The task is to determine the share of Ge replaced by Sn that brings the volume per atom of GeSb (NiAs type) to 30.5 Å³, allowing a deviation of 0.3 Å³. Each run is a PBE calculation in CP2K. Consider only 0, 25, 50, 75 and 100 %, since runs at any other setting are not possible here.

We begin at 75 % and obtain 29.3 Å³. Too low. To learn which way to move, a second run follows at 100 %, giving 30.6 Å³.

This meets the target of 30.5 Å³ within the tolerance. The search ends after two runs. The exact value 30.5 Å³ corresponds, by interpolation between runs, to about 98.1 %.